The question is at which biaxial strain in the (001) plane the density of CdSiGeSnO7 (P1) reaches 5.32 g/cm³, within 0.01 g/cm³. Calculations with SevenNet-0+D3(BJ) in SevenNet answer it. Runs are possible only at the following settings: -2, -1, 0, +1 and +2 %.

The first setting is 0 %. It yields 5.27 g/cm³. The last result was too low. It follows from physics that stretching a crystal usually lowers its density. The search accordingly proceeds to -1 %. The run gives 5.32 g/cm³. The tolerance is met. The search concludes with two runs in total.